The task is to pick, from 10 crystals that contain zirconium, the one whose mean nearest-neighbour distance is 2.341 Å within 0.030 Å. We work through the candidates one by one, using GFN1-xTB in tblite 0.8.0. Each candidate's mean atomic mass is known in advance and appears in the table.

| candidate | structure | mean atomic mass (u) |
|---|---|---|
| Zr3HfSe8 | P1 | 90.3 |
| ZrWSe4 | P-6m2 | 98.5 |
| Zr2TaSi9C12 | P31m | 31.7 |
| Zr4Se5S3 | P1 | 71.3 |
| ZrSi3C4 | P3m1 | 27.9 |
| ZrMoS5 | Pm | 49.6 |
| ZrHfTi2Se8 | Pmm2 | 83.1 |
| ZrNbMo4S12 | Cm | 52.9 |
| ZrTi7N8 | P2/m | 33.6 |
| ZrS2 | I4_1/amd | 51.8 |

Among crystals that contain zirconium, earlier results show that the mean nearest-neighbour distance is mostly larger when the mean atomic mass is higher. This guides our choice of candidate.

1. The first candidate is ZrS2, and its mean nearest-neighbour distance comes out as 2.507 Å.
2. The result is above the target. Following the rule of thumb, we move to a lower mean atomic mass and choose ZrTi7N8 (33.6 u), which gives 2.060 Å.
3. A linear estimate from the last two results suggests a mean atomic mass of about 45.0 u. Among the crystals still left, ZrMoS5 is nearest, at 49.6 u. Its result is 2.322 Å.

This crystal matches the target closely enough, and the search is complete.